Calculations with PET-OMat-S, run in UPET, are used here to find the biaxial strain in the (001) plane that brings the mean nearest-neighbour distance of SiGeSn2 (Pmm2) to 2.5868 Å within 0.0020 Å. Runs are possible at -1.5, 0, +1.5 and +3 %, and at no other settings.

At +1.5 %, the starting point, the result is 2.6021 Å. The result so far is too high, and physics points the way: stretching a crystal usually moves its atoms apart. Moving accordingly to 0 % gives 2.5860 Å. Close enough: the search is complete.